Which of 14 crystals of space group Immm has a maximum zone-centre phonon frequency without LO shift of 849 cm⁻¹, within 30 cm⁻¹? We calculate the maximum zone-centre phonon frequency without LO shift candidate by candidate with PBEsol in the unnamed plane-wave code.

Earlier calculations give the mean nearest-neighbour distance for every candidate, as the following table shows.

| candidate | mean nearest-neighbour distance (Å) |
|---|---|
| VCu2 | 2.4411 |
| TaAl2N3O | 1.8527 |
| Hf2GeO6 | 2.1115 |
| VAu2 | 2.7476 |
| Li2NiO2 | 1.8956 |
| HfTi2C3 | 2.1731 |
| NbCu2 | 2.6007 |
| Ga3RuC4 | 1.8101 |
| Ta2VC3 | 2.1542 |
| SnPb2S3 | 2.8999 |
| Sc4AlN5 | 2.1675 |
| HfSi2 | 2.6762 |
| Ti3CN2 | 2.1103 |
| TaCu2 | 2.5862 |

Among crystals of space group Immm, a larger mean nearest-neighbour distance has mostly gone together with a lower maximum zone-centre phonon frequency without LO shift in earlier results, and the search makes use of this.

We begin with TaCu2 and find 215 cm⁻¹. Too low. Next comes Li2NiO2, with a smaller mean nearest-neighbour distance of 1.8956 Å. We obtain 617 cm⁻¹. To raise the result, we pick Ga3RuC4, whose mean nearest-neighbour distance is smaller at 1.8101 Å. The calculation gives 1320 cm⁻¹. A straight line through the two latest results points to a mean nearest-neighbour distance near 1.8674 Å. Of the candidates left, TaAl2N3O (1.8527 Å) fits best. It gives 995 cm⁻¹. The search ends here without a match. The results so far and the search rule place the wanted mean nearest-neighbour distance between 1.8527 Å and 1.8956 Å, but none of the untried candidates falls in that range. The closest value comes from TaAl2N3O, at 995 cm⁻¹.